Strain along [110] under uniaxial stress required for a specified minimum direct gap in SiC (zinc blende)

At which strain along [110] under uniaxial stress does the minimum direct gap of SiC (zinc blende) come to 5.062 eV, within 0.020 eV? Calculations with r2SCAN in GPAW answer this. The accessible settings are limited to 0, +1.2, +2.4 and +3.6 %.

Run 1 at +2.4 %: 4.862 eV. The result is below the target. A second run at +1.2 % is needed to see which way to go, and it gives 4.973 eV. Drawing a straight line through the last two points puts the target near +0.2 %. The run at 0 %, the closest available setting, gives 5.075 eV. This is within tolerance of the target, and the search ends.

The runs are summarized below in the sequence in which they were carried out.

```
strain (%)  minimum direct gap (eV)
2.4                           4.862
1.2                           4.973
0                             5.075
```